Screening crystals of four elements for a target mean nearest-neighbour distance

The question was which of 13 crystals of four elements had a mean nearest-neighbour distance of 2.150 Å, within 0.040 Å. The mean nearest-neighbour distance was calculated with r2SCAN in the unnamed plane-wave code, one candidate at a time. The values of the mean atomic mass, known in advance for each candidate, are collected below.

```
candidate           mean atomic mass (u)
Sc2AlInO6 (R3)                      32.8
SrTaNb2O6 (Amm2)                    55.0
Ge2Pb2Te3Se (Pmmm)                 127.7
B5SbAs3P (R3m)                      43.2
AlGa2BiO6 (Cm)                      47.1
Ni2Pd2SiGe (P-6m2)                  71.8
LaLuGa2O6 (I-42m)                   54.9
Ti2Pd3WGe3 (Amm2)                   90.7
Li4Ag2BiSb (P-4m2)                  71.8
Li2TaNbSe6 (R3)                     76.2
Li2HgSiSe4 (Aem2)                   69.8
CoCuSbP (P3m1)                      68.8
BaSnSO2 (P4/mmm)                    64.0
```

The selection was guided by earlier results for crystals of four elements, in which the mean nearest-neighbour distance was mostly larger where the mean atomic mass was higher.

1. A first calculation, for BaSnSO2, gave a mean nearest-neighbour distance of 2.366 Å.
2. Too high a value led to AlGa2BiO6, whose mean atomic mass of 47.1 u was lower. The calculation gave 1.906 Å.
3. A straight line through the last two results put the target at a mean atomic mass of about 56.1 u. Of the candidates left, SrTaNb2O6 came nearest, at 55.0 u, and it gave 2.049 Å.

At this stage the search was ended, having found no crystal that met the requirement. The guiding rule, applied to the results so far, called for a mean atomic mass between 55.0 u and 64.0 u. The untried candidates were examined and none lay within those bounds. SrTaNb2O6 had given the nearest result, with 2.049 Å.